### Finding the pressure that gives AlCuO2 (P6_3/mmc) a target lattice parameter a

At which pressure does the lattice parameter a of AlCuO2 (P6_3/mmc) reach 2.7805 Å, within 0.0040 Å? We answer this with LDA calculations in SIESTA. Keep in mind that runs are possible only at 0, 4, 8 and 12 GPa.

The first run, at 0 GPa, gives 2.8131 Å. At this point the value is too high. Recall that pressure usually shortens the lattice parameters. Following this, we move to 8 GPa, which gives 2.7666 Å. Drawing a straight line through the last two points, we expect the target at about 5.6 GPa. At 4 GPa, the nearest setting we can use, the result is 2.7882 Å. The target of 2.7805 Å falls between the results for 4 GPa and 8 GPa, but both miss it by more than the tolerance. Of the two, 4 GPa is closer, giving 2.7882 Å. Interpolating linearly between them, we would reach 2.7805 Å at about 5.4 GPa.

Here are the runs from this section once more, in the order in which they were done.

| pressure (GPa) | a (Å) |
|---|---|
| 0 | 2.8131 |
| 8 | 2.7666 |
| 4 | 2.7882 |